A screen of point defects in crystals that contain oxygen for a desired change in volume per atom

Calculations with RPBE in SIESTA 5.4.2 are used to search 9 point defects in crystals that contain oxygen for one whose change in volume per atom comes to 1.835 %, allowing a deviation of 0.200 %, with one candidate calculated at a time.

Previous calculations supply the distance to the site's neighbours of all candidates considered here, which are listed in the following table.

| candidate | crystal structure | defect | mean distance to neighbours (Å) |
|---|---|---|---|
| LiAuO | I4/mmm | 25% Pb | 2.59 |
| Ba2Zr7O16 | R-3 | Hf-doped, cell of 25 atoms | 2.13 |
| Zr3HfO8 | Pmm2 | Bi-doped, cell of 24 atoms | 2.28 |
| Na6PbO5 | I4mm | 5.56% Cd | 2.25 |
| Cu2S3O12 | R-3 | Zn-doped, cell of 34 atoms | 2.14 |
| CrO2 | rutile | 12.5% Fe | 1.92 |
| Ba2SrPbO | P4/mmm | 25% Zr, +3.6% biaxial strain in the (001) plane | 2.08 |
| SnO2 | P4_2/mnm | Bi-doped, cell of 24 atoms | 2.25 |
| BaSnO3 | cubic perovskite | 12.5% K | 3.08 |

The choice of candidates is guided by earlier results for point defects in crystals that contain oxygen, in which the change in volume per atom is mostly larger where the distance to the site's neighbours is larger. The first crystal calculated is Bi-doped Zr3HfO8, which gives 3.678 %. With the value too high, the next choice is Hf-doped Ba2Zr7O16, which has a smaller distance to the site's neighbours of 2.13 Å and gives −0.266 %. Because the value is below the target, Na6PbO5 with 5.56% Cd is tried next, since its distance to the site's neighbours of 2.25 Å is larger. It returns 1.802 %. This crystal is therefore the one that was sought, and the search ends here.